# Matching a wanted effective hole mass within crystals that contain silicon

The goal is an effective hole mass of 1.645 mₑ, with a tolerance of 0.060 mₑ. We go through 11 crystals that contain silicon one at a time and calculate the effective hole mass with GLLB-SC in GPAW. Before these calculations, we relax all crystal structures with r2SCAN.

From earlier calculations, the band gap of every candidate is already known:

```json
[
  {"candidate": "Si14GeSn", "structure": "Cm", "band gap (eV)": 0.625},
  {"candidate": "Si6SnC5", "structure": "P31m", "band gap (eV)": 1.253},
  {"candidate": "Si3Sn2C", "structure": "P321", "band gap (eV)": 0.857},
  {"candidate": "ZrZn4SiGeSnN8", "structure": "P1", "band gap (eV)": 3.062},
  {"candidate": "SiGe3O8", "structure": "C2", "band gap (eV)": 6.901},
  {"candidate": "Si3GeO8", "structure": "C2/m", "band gap (eV)": 6.553},
  {"candidate": "Si3SnO8", "structure": "Cmmm", "band gap (eV)": 6.156},
  {"candidate": "Si9Sn", "structure": "I-4", "band gap (eV)": 1.042},
  {"candidate": "Si8Ge7C", "structure": "C2", "band gap (eV)": 0.733},
  {"candidate": "TiSiC2", "structure": "P6_3mc", "band gap (eV)": 1.996},
  {"candidate": "Si8GeSn3", "structure": "C2", "band gap (eV)": 0.648}
]
```

The choice follows a trend in earlier results for crystals that contain silicon: where the band gap is larger, the effective hole mass is mostly larger as well.

1. We start with Si6SnC5, which gives 0.518 mₑ.
2. Since the value is too low, the next choice is ZrZn4SiGeSnN8, with a larger band gap of 3.062 eV. The calculation returns 0.669 mₑ.
3. The result lies below the target. We move to a larger band gap and take Si3SnO8 (6.156 eV), which yields 1.613 mₑ.

This meets the target of 1.645 mₑ, and the search stops after three runs.